# Matching a desired volume per atom within a set of crystals of space group Amm2

Suppose we need a crystal with a volume per atom of 11.35 Å³, within 0.40 Å³, from a set of 14 crystals of space group Amm2. Calculations with PBE+U in VASP are done for one candidate after another.

We already know the mean atomic mass of every candidate, as the table below shows.

\begin{tabular}{lr}
\hline
candidate & mean atomic mass (u) \\
\hline
V5MnO9F3 & 28.4 \\
Gd2Ni8P & 74.1 \\
MgCo2SnO6 & 35.7 \\
BaNb5VO16 & 39.5 \\
Mn6OF11 & 30.8 \\
Ba3LaMn2O8 & 56.3 \\
Gd2Al2Pt6P & 142.7 \\
SrEuNb4O12 & 44.6 \\
Eu2Ag8As & 112.9 \\
SrNi2PbO6 & 50.8 \\
CaTi2PbO6 & 43.9 \\
Rb4MnCu3F12 & 40.8 \\
LiGd4Mg3Cd4 & 96.5 \\
CaNb5VO16 & 35.3 \\
\hline
\end{tabular}

Earlier results help here. Among crystals of space group Amm2, those whose mean atomic mass is higher mostly have a volume per atom that is larger, and this guides the choice. Starting with Mn6OF11, we obtain 13.38 Å³. The result is too high. Following the rule of thumb, we pick V5MnO9F3, which has a lower mean atomic mass of 28.4 u, and obtain 11.38 Å³. This is the crystal that was sought, so the search ends here.